The aim is to find the strain along a shortest lattice vector under uniaxial stress at which HfS2 (single layer) has a minimum direct gap of 1.97 eV, within 0.01 eV. The minimum direct gap is calculated with PBE in Quantum ESPRESSO. Calculations are available only at 0, +1, +2 and +4 %.

We start at 0 %, which gives 2.11 eV.

With the extreme setting already giving too high a value, only settings in one direction are left to test. Next is +2 %, with a result of 1.97 eV.

This meets the target of 1.97 eV within the tolerance, and no further runs are needed.